# Finding the strain along [001] under uniaxial stress at which NaLaTi2O6 (I-42m) reaches a given mean nearest-neighbour distance

At which strain along [001] under uniaxial stress does the mean nearest-neighbour distance of NaLaTi2O6 (I-42m) come to 2.0720 Å, to within 0.0008 Å? We answer this question with SevenNet-0 calculations in SevenNet 0.13.0. The admissible settings for a run are -2.25, -1.5, -0.75 and 0 %. No other values can be treated.

Starting at 0 %, we obtain 2.0779 Å. As the value found so far is too high and stretching a crystal usually moves its atoms apart, the search continues with -1.5 %. The result at this setting is 2.0668 Å. A linear estimate from the last two results places the target near -0.80 %. We therefore run at -0.75 %, the nearest setting available, and obtain 2.0723 Å. This lies within the tolerance of the target, and the search ends here after three runs.